At which pressure does the lattice parameter a of YGe2SbTe5 (P3m1) reach 4.163 Å, give or take 0.006 Å? Calculations with rev-vdW-DF2 in VASP 6.6.1 can answer that. The choice is limited to the settings that can actually be calculated, namely 0, 1, 2 and 4 GPa.

The search opens at 0 GPa, with a result of 4.276 Å.

The value so far is too high. Since pressure usually shortens the lattice parameters, the next setting to try is 1 GPa, which gives 4.244 Å.

The last two runs, joined by a straight line, reach the target at roughly 3.5 GPa. So the next run is at 4 GPa, the nearest setting available, giving 4.161 Å.

This meets the target of 4.163 Å within the tolerance, so no further runs are needed. In all, the search took three runs.